**Target volume per atom of HfPtSnSe6 (P3m1) and the corresponding strain along [1-100] under uniaxial stress**

Calculations with LDA in SIESTA were used to find the strain along [1-100] under uniaxial stress at which HfPtSnSe6 (P3m1) attains a volume per atom of 22.946 Å³, within 0.010 Å³. The settings available for the runs are limited to -1, 0, +1 and +2 %.

The calculation at 0 %, the first of the series, gave 22.787 Å³. The result up to this point was too low. This, together with the fact that stretching a crystal usually gives it more volume, led to +2 % being calculated next, and 22.942 Å³ was obtained. This lies within the tolerance, and the search was ended after two runs.